Adjusting biaxial strain in the (010) plane to reach a chosen density in ZrTi2N3 (C2/m)

Using the chgnet package with CHGNet 0.3.0, the search determines the biaxial strain in the (010) plane at which the density of ZrTi2N3 (C2/m) equals 5.962 g/cm³, within a tolerance of 0.010 g/cm³. No runs can be made between the listed settings, which are -2.4, -1.2, 0, +1.2 and +2.4 %.

At 0 %, the starting point, the result is 6.023 g/cm³.

The value obtained so far is too high. Because stretching a crystal usually lowers its density, the search moves to +2.4 %, which gives 5.900 g/cm³.

From the last two points, a linear estimate places the target at roughly +1.2 %. The run at +1.2 %, the closest setting on offer, returns 5.961 g/cm³.

The value is close enough to the target, and the workflow ends the search at this point.

The following table gathers the runs from the preceding steps, kept in the order in which they were made.

| strain (%) | density (g/cm³) |
|---|---|
| 0 | 6.023 |
| 2.4 | 5.900 |
| 1.2 | 5.961 |